**Thickness of a film with (110) faces as a control on the band gap of BPC2 (P222_1)**

This section traces a search for the thickness of a film with (110) faces at which the band gap of BPC2 (P222_1) equals 0.36 eV, within 0.01 eV, based on PBEsol calculations performed in Quantum ESPRESSO. No settings other than 5.7, 8.6, 11.4 and 14.3 Å were considered in the runs.

We begin at 5.7 Å, where the calculation yields 0.20 eV.

A value that is too low at the very end of the range leaves only one direction open. The search accordingly moves to 11.4 Å, where the result is 0.37 eV.

With the result now inside the tolerance, the search ends. It required two runs in all.